**Finding the pressure that gives Sr2ZrSnO6 (P4/mmm) the wanted density**

Using CHGNet 0.3.0+D3(BJ) in the chgnet package, we look for the pressure at which the density of Sr2ZrSnO6 (P4/mmm) equals 5.88 g/cm³ to within 0.02 g/cm³. Keep in mind that calculations are available only at 0, 3, 6, 9 and 12 GPa, so the answer has to be one of these settings.

A first run at 0 GPa gives 5.66 g/cm³.
So far the result is too low. Recall that pressure raises the density. Following that, we try 6 GPa next and obtain 5.87 g/cm³.
That is within the tolerance, which ends the search after two runs.